### Selecting from crystals of two elements by maximum zone-centre phonon frequency without LO shift

Using PBE in CP2K, the maximum zone-centre phonon frequency without LO shift is calculated for candidates from 11 crystals of two elements in turn until one lies within 20 cm⁻¹ of 438 cm⁻¹.

The mean nearest-neighbour distance of each candidate is known from earlier calculations and is listed below.

| candidate | mean nearest-neighbour distance (Å) |
|---|---|
| Ti2C (R-3m) | 2.1160 |
| ZrGa (WC type) | 2.9948 |
| NiH (rock salt) | 1.8613 |
| CaCd (CsCl type) | 3.3567 |
| ZrAl (P4/mmm) | 2.9971 |
| SiGe3 (P2/m) | 2.4353 |
| Nb2S5 (I4/mmm) | 2.3328 |
| GaAs (wurtzite) | 2.4911 |
| NbMo2 (CdI2 type) | 2.7718 |
| GeO2 (P6_222) | 1.7487 |
| WMo (CsCl type) | 2.7470 |

The candidates are crystals of two elements. For such crystals of two elements, earlier results link a larger mean nearest-neighbour distance with a lower maximum zone-centre phonon frequency without LO shift in most cases. The choice relies on this link. The search starts with GaAs, which gives 247 cm⁻¹. Since the value is below the target, a crystal with a smaller mean nearest-neighbour distance is chosen next. This is NiH (1.8613 Å), which gives 470 cm⁻¹. Joining the two most recent results by a straight line indicates a mean nearest-neighbour distance of about 1.9517 Å. Among those left, Ti2C (2.1160 Å) lies nearest and gives 632 cm⁻¹. The result for Ti2C moved away from the target, against the rule of thumb, so mean nearest-neighbour distance alone does not decide the outcome. The search continues. To bring the value down, SiGe3 is calculated next, with a larger mean nearest-neighbour distance of 2.4353 Å. It yields 440 cm⁻¹. With this result the target of 438 cm⁻¹ is met, and the search stops after four runs.